A search among crystals that contain lanthanum for a chosen band gap

LAK calculations in VASP 6.6.1, done one candidate at a time, are used to find which of 8 crystals that contain lanthanum has a band gap within 0.2 eV of 4.1 eV. Before these calculations, all structures were relaxed with a different method, r2SCAN. The table gives the known mean atomic mass of every candidate.

| candidate | structure | mean atomic mass (u) |
|---|---|---|
| LaYZr2O7 | Imma | 47.48 |
| LaCu2Ge2 | I4/mmm | 82.25 |
| La2TiNiO6 | Fm-3m | 48.04 |
| LaN | rock salt | 76.46 |
| LaLuY2O6 | Pm | 58.77 |
| La2Hg | P6_3/mmc | 159.47 |
| La3TiO6 | P-62m | 56.06 |
| LaCu2Sn2 | P4/nmm | 100.68 |

For crystals that contain lanthanum, earlier results suggest that the band gap is mostly smaller where the mean atomic mass is higher. We use this as a guide.

We start with La2Hg, which gives 0.0 eV. The value is too low. LaN, whose mean atomic mass is lower at 76.46 u, comes next and gives 0.4 eV. This is too low, so we move to a crystal with a lower mean atomic mass: LaYZr2O7, with 47.48 u. It gives 4.1 eV. This crystal therefore meets the target of 4.1 eV, and the search is complete.